Matching a target formation energy within crystals that contain aluminium

The search covers 10 crystals that contain aluminium. The goal is a formation energy of −1.3533 eV/atom within 0.0400 eV/atom, calculated for each candidate in turn with PET-MAD-S 1.6 in UPET.

The mean atomic mass is known for all candidates and appears in the following table.

\begin{tabular}{lrr}
\hline
candidate & structure & mean atomic mass (u) \\
\hline
YAl5N6 & P3m1 & 26 \\
LiAlS2 & P3m1 & 25 \\
ZrAl3 & I4/mmm & 43 \\
Ti4AlInC2 & P-6m2 & 45 \\
Al6Sb2AsP3 & Pm & 48 \\
YSc4AlIn2N8 & C2/m & 40 \\
Al3Ga2InP6 & Cm & 43 \\
AlGa2InP4 & P3m1 & 51 \\
MgAl2InSi2 & Pmn2\_1 & 42 \\
Y3ScAl4In4N12 & P3m1 & 44 \\
\hline
\end{tabular}

For crystals that contain aluminium, previous calculations show that mean atomic mass and formation energy mostly rise together. A higher mean atomic mass thus points to a higher formation energy, and we choose accordingly. The first candidate is Y3ScAl4In4N12, and its formation energy comes out as −1.0063 eV/atom. The value is too high. Next is MgAl2InSi2, whose mean atomic mass of 42 u is lower, and the result is 0.0747 eV/atom. MgAl2InSi2 goes against the rule of thumb and takes the value further from the target. Clearly the mean atomic mass alone does not decide, and you carry on. To bring the value down, you take LiAlS2, with a lower mean atomic mass (25 u), and obtain −1.3399 eV/atom. With −1.3399 eV/atom, LiAlS2 is close enough to −1.3533 eV/atom, and you stop after three runs.